Out of 10 crystals that contain gallium, which one has a band gap of 1.57 eV (within 0.07 eV)? To find out, we calculated the band gap for the candidates one after the other, using PW91 in SIESTA. Here are the mean nearest-neighbour distances of all the candidates, as found in earlier calculations.

```
candidate	structure	mean nearest-neighbour distance (Å)
MgGa3InCdO8	R3m	2.058
Al3GaO6	Cm	1.820
ScGaN2	R-3m	2.194
Al2GaP3	P3m1	2.395
AlGaBiSb	P3m1	2.733
Ga3AsP2	Imm2	2.415
GaInBiAs	R3m	2.627
TiGa	P4/mmm	2.817
ScGaP2	P3m1	2.460
YGaN2	R-3m	2.285
```

To pick candidates, we used a trend from earlier results for crystals that contain gallium. There, a larger mean nearest-neighbour distance mostly comes with a smaller band gap. For Al3GaO6, our first candidate, we get a band gap of 3.49 eV. Since this is too high, the next candidate should have a larger mean nearest-neighbour distance. We chose Ga3AsP2 (2.415 Å) and got 0.98 eV. From a straight line through the last two results, the target lies at a mean nearest-neighbour distance of about 2.275 Å. The nearest candidate left is YGaN2, with 2.285 Å, giving 1.57 eV. Since this is within the tolerance of the target, we can stop here.